Ionisation energy of AlI3 (single layer) as a function of biaxial strain in its plane, and where it meets the target

We want to know at which biaxial strain in its plane the ionisation energy of AlI3 (single layer) comes to 6.53 eV, give or take 0.02 eV. The calculations were done with r2SCAN+D3(BJ) in GPAW. The structures used here come from an earlier relaxation with r2SCAN, not with the method used for these values. I should say that runs are possible at 0, +1, +2 and +3 % and at nothing in between.

At 0 %, the first calculation gave 6.48 eV. Next comes +2 %, with a result of 6.64 eV. The reason for this choice is that the first run, at an end of the available settings, gave a value that was too low, which leaves only one side open. Going by a straight line through the last two points, the target should be reached near +0.6 %. The nearest available setting, +1 %, gave 6.56 eV. 0 % and +1 % are neighbouring settings, and the target of 6.53 eV lies between their results, but neither comes within the tolerance. The closer of the two is +1 %, at 6.56 eV. A straight line between the two results would reach 6.53 eV at about +0.6 %.